Using SIESTA with vdW-DF-cx, we vary the pressure for InP (zinc blende) until its band gap comes to 0.827 eV, within 0.010 eV. Runs are possible only at 0, 1, 2 and 3 GPa, so the answer is limited to these settings.

We start at 1 GPa and obtain 0.666 eV. Too low, but a single run does not tell us the direction. At 0 GPa the result is 0.575 eV.

The straight line through the last two results meets the target at roughly 2.8 GPa. Running at the nearest setting, 3 GPa, gives 0.831 eV. The result is close enough to 0.827 eV, and no further runs are needed.